The question is which of 17 crystals of space group P4/mmm that contain oxygen has a band gap of 3.097 eV, within 0.200 eV. The band gap is calculated with HSE06 in VASP, one candidate at a time. The geometries come from a prior relaxation with LDA. Each candidate's mean atomic mass is known beforehand and listed here.

\begin{tabular}{lr}
\hline
candidate & mean atomic mass (u) \\
\hline
BaCaTi2O6 & 36.9 \\
TiCl2O & 33.7 \\
Ba6GeSnO2 & 104.7 \\
Sr2RuSnO6 & 49.1 \\
KLaTi2O6 & 37.0 \\
TiBr2O & 55.9 \\
TiOF2 & 25.5 \\
Ba6SnPbO2 & 118.2 \\
TiSnPb2O6 & 67.7 \\
Ba2HfPbO6 & 75.6 \\
Ba6PtSnO2 & 117.0 \\
BaSrPb2O6 & 73.5 \\
ZrHf2Pb3O9 & 80.9 \\
Ba2HfTiO6 & 59.7 \\
Ba2ZrTiO6 & 51.0 \\
Sr2ZrSnO6 & 48.1 \\
TiMnPb2O6 & 61.3 \\
\hline
\end{tabular}

Earlier results for crystals of space group P4/mmm that contain oxygen point to a rule that holds for most of them: a higher mean atomic mass goes with a smaller band gap. The candidates were picked on that basis.

I started with Ba6PtSnO2. Its band gap comes out as 0.000 eV. The value is too low, so a lower mean atomic mass is needed. TiSnPb2O6, at 67.7 u, gives 3.034 eV. So this crystal is the one that was wanted, and no further candidates need to be checked.